Finding the strain along [100] under uniaxial stress that gives Sr2TiSnO6 (I4/m) the wanted uniaxial stress

Using MACE-MPA-0 in MACE 0.3.16, we look for the strain along [100] under uniaxial stress at which the uniaxial stress of Sr2TiSnO6 (I4/m) equals 3.14 GPa to within 0.30 GPa. Keep in mind that calculations are available only at -1.6, -0.8, +0.8 and +1.6 %, so the answer has to be one of these settings.

We start at -1.6 % and obtain -3.50 GPa. So far the result is too low. Recall that more stretching needs more tensile stress. Following that, we try -0.8 % next and obtain -1.72 GPa. A straight line through the last two runs reaches the target at about +1.38 %. The nearest available setting is +1.6 %, which gives 3.30 GPa. That is within the tolerance, which ends the search after three runs.